For CdH6C2 (P2_1/c), the pressure is varied until the band gap comes to 3.63 eV within 0.01 eV. Runs use the unnamed code with rVV10. Each run must use one of the following settings: 0, 2, 4 and 6 GPa.

A first run at 0 GPa yields 3.47 eV.

The value from the first run, made at an end of the range, is too low. The settings left all lie on one side. The next run uses 4 GPa and yields 3.60 eV.

Since the last step fell short, the next run goes on to 6 GPa and gives 3.63 eV.

That is close enough to 3.63 eV, and no further runs are made.